**Search over biaxial strain in the (10-10) plane for a chosen band gap of Al2GaIn3N6 (P3m1)**

The target was a band gap of 0.48 eV for Al2GaIn3N6 (P3m1), within 0.01 eV, reached by varying the biaxial strain in the (10-10) plane. The calculations used r2SCAN in VASP. Runs were possible only at 0, +0.5, +1 and +1.5 %.

A first calculation at 0 % returned 0.58 eV.

An initial value above the target, obtained at the limit of the range, left settings on only one side to try. Next was +0.5 %: 0.53 eV.

A straight line through the two latest runs gave about +1.00 % for the target, so the next run was at +1 %, the closest available. It gave 0.48 eV.

This was within the tolerance, and the search for 0.48 eV ended after three runs.